The task is to find, among 13 crystals that contain gallium, one with an elastic constant C11 of 81.1 GPa to within 10.0 GPa. Candidates are calculated one by one with SevenNet-l3i5+D3(BJ) in SevenNet.

The following table gives, for each candidate, the formation energy as found in earlier calculations.

| candidate | structure | formation energy (eV/atom) |
|---|---|---|
| AlGaO3 | R32 | -2.500 |
| GaInN2 | P3m1 | -0.253 |
| ScGaIn2O6 | R3 | -2.177 |
| ZnGaTlO4 | R3m | -1.358 |
| GaAlN2 | P3m1 | -1.074 |
| GaIn5Se5S | P3m1 | -0.505 |
| BaGaBH2O3 | P6_3/m | -1.738 |
| AlGaCu2O4 | P-3m1 | -1.720 |
| ScGa2InO6 | P-3m1 | -2.284 |
| Ga2CS | R3m | -0.141 |
| GaAlAs2 | P3m1 | -0.369 |
| GaInSeS | P-6m2 | -0.585 |
| GaIn4Sb5 | I-4 | -0.047 |

In earlier results for crystals that contain gallium, those with a higher formation energy have mostly shown a lower elastic constant C11. The search makes use of this.

The first candidate is AlGaCu2O4, with an elastic constant C11 of 249.4 GPa. With the result above the target, GaIn5Se5S follows, having a formation energy of -0.505 eV/atom, which is higher. Its result is 64.9 GPa. From the last two results, a linear estimate suggests a formation energy of about -0.612 eV/atom. The remaining candidate nearest to this is GaInSeS (-0.585 eV/atom), giving 75.0 GPa. With the target of 81.1 GPa met within the tolerance, the search ends here, after three runs, with this crystal.